At which biaxial strain in the (10-10) plane does the volume per atom of Pd4Se3S5 (R3) reach 18.92 Å³, within 0.02 Å³? Calculations with r2SCAN in VASP 6.6.1 answer this. Calculations are available only at the following settings: 0, +1, +2 and +3 %.

The first run, at 0 %, gives 18.45 Å³. So far the result is too low. It is known that stretching a crystal usually gives it more volume. The search therefore continues with +2 % and obtains 18.72 Å³.

From the last two runs, a linear estimate gives about +3.5 %. The closest available setting, +3 %, yields 18.91 Å³. The search is complete, since the result now meets the target of 18.92 Å³ within the tolerance. It used three runs.